Exercise: find the biaxial strain in the (100) plane for which the volume per atom of Sn5Pb5Te4S6 (Cm) equals 26.9 Å³ to within 0.1 Å³. We use PBEsol, as implemented in VASP 6.6.1. Only the settings -2.4, -1.2, 0, +1.2 and +2.4 % are available for the calculations.

At 0 %, the calculation gives 27.9 Å³. We have a value that is too high. It is known that stretching a crystal usually gives it more volume. That points the search toward -1.2 %. With -1.2 % we obtain 27.4 Å³. A straight line through the last two runs reaches the target at about -2.4 %. The nearest available setting is -2.4 %. It gives 26.9 Å³. The value matches the target within the tolerance. The search is complete after three runs.